The question here is which pressure sets the lattice parameter a of ScCu3Se3 (R-3) to 6.70 Å, within 0.03 Å, and we answer it with PBEsol calculations in VASP 6.6.1. Calculations are possible at 0, 5, 10 and 15 GPa and at no intermediate or further settings.

The first run, at 0 GPa, gives 6.75 Å. So far the result is too high, and pressure usually shortens the lattice parameters. The search therefore continues with 5 GPa and obtains 6.61 Å. No available setting meets the target. The neighbours 0 GPa and 5 GPa bracket 6.70 Å, yet both miss it by more than the tolerance. 0 GPa comes closest, at 6.75 Å, and linear interpolation places the target near 1.8 GPa.